### Finding the strain along the line at right angles to a shortest lattice vector under uniaxial stress at which GeSb2Te3Se (single layer) reaches a given band gap

At which strain along the line at right angles to a shortest lattice vector under uniaxial stress does GeSb2Te3Se (single layer) have a band gap of 1.10 eV, within 0.02 eV? The calculations below, done with GLLB-SC in GPAW 26.7.0, answer this. Before these calculations, the structures were relaxed with PBEsol, a different method. Runs are possible only at 0, +1.2, +2.4 and +3.6 %.

Starting at 0 % gives 1.22 eV. With the first run at the limit of the range giving a value that was too high, every remaining setting lies on one side of it. Next in line was +2.4 %, which gave 0.96 eV. The last two runs give a linear estimate of about +1.1 %. The next run is at +1.2 %, the nearest setting, and gives 1.11 eV. This meets the target of 1.10 eV within the tolerance, and the search stops after three runs.